# Search over strain along [100] under uniaxial stress for a target uniaxial stress of Ga3InSbP3 (Pmm2)

At which strain along [100] under uniaxial stress does the uniaxial stress of Ga3InSbP3 (Pmm2) reach 1.410 GPa, within 0.200 GPa? Calculations with PET-OMat-S in UPET answer this. The available settings are limited to -2.4, -1.2, +1.2 and +2.4 %.

The first run, at -1.2 %, gives -0.890 GPa. So far the value is too low. It is known that more stretching needs more tensile stress. This points to +2.4 % as the next setting. The result is 1.472 GPa. This meets the target of 1.410 GPa. The search took two runs.